One at a time, 10 crystals of space group Pm-3m are examined with MACE-MPA-0 in MACE to find a crystal whose bulk modulus comes to 70.04 GPa, within 8.00 GPa.

Previous calculations have established the mean nearest-neighbour distance of all the candidates, which are summarised in the table below.

```
candidate,mean nearest-neighbour distance (Å)
Y3InO,2.6112
Cd3PbTe4,3.1289
Zn3PbTe4,3.0162
Y3AlO,2.5766
Ti3InN4,2.1928
MgNi3C,2.0633
Y3GaO,2.5517
Nb3AlN4,2.2031
La3GaN4,2.5795
La3InC,2.8018
```

The choice of candidates is guided by a trend seen in earlier results for crystals of space group Pm-3m, in which a larger mean nearest-neighbour distance is mostly accompanied by a lower bulk modulus.

For Nb3AlN4, the first crystal examined, the result is 315.07 GPa.

With the value above the target, Zn3PbTe4 is chosen for its larger mean nearest-neighbour distance of 3.0162 Å. Its result is 43.63 GPa.

Too low, then. Moving to a smaller mean nearest-neighbour distance leads to La3InC (2.8018 Å), for which the calculation returns 51.07 GPa.

The last result lies below the target, which points to a crystal with a smaller mean nearest-neighbour distance. Y3InO, at 2.6112 Å, produces 70.73 GPa.

This crystal is therefore the one sought, and the search ends here.